For GaInP2 (P-4m2), we look for the biaxial strain in the (001) plane that brings the mean nearest-neighbour distance to 2.463 Å, allowing a deviation of 0.002 Å, and we do so by running rev-vdW-DF2 calculations in VASP 6.6.1. We should keep in mind that runs are possible only at -1.5, 0, +1.5 and +3 %.

The first run, at −1.5 %, gives 2.422 Å.

To correct a value that is too low, we use the fact that stretching a crystal usually moves its atoms apart. It points to 0 % as the next setting, for which we find 2.436 Å.

Fitting a straight line to the last two points, we expect the target at about +2.9 %, so the next run is at +3 %, the nearest available setting. It yields 2.463 Å.

That falls within the tolerance, so no further runs are needed, and the search is complete after three runs.